# Finding the strain along [100] under uniaxial stress that gives ZrHfC2 (P4/mmm) a chosen density

This section looks for the strain along [100] under uniaxial stress that gives ZrHfC2 (P4/mmm) a density of 9.763 g/cm³, allowing a tolerance of 0.010 g/cm³. The calculations were carried out with PBE in CP2K 2026.2. It should be said that runs could only be carried out at -4.5, -3, -1.5 and 0 %, and no intermediate settings were considered.

I started at 0 %, which gives 9.505 g/cm³. It is known that stretching a crystal usually lowers its density. As the result up to this point was too low, this pointed towards -3 %, which gave 9.678 g/cm³.

The last two runs, joined by a straight line, point to about -4.5 %. At -4.5 %, the closest setting to that, the value is 9.765 g/cm³. This is within the tolerance, so the search ended here.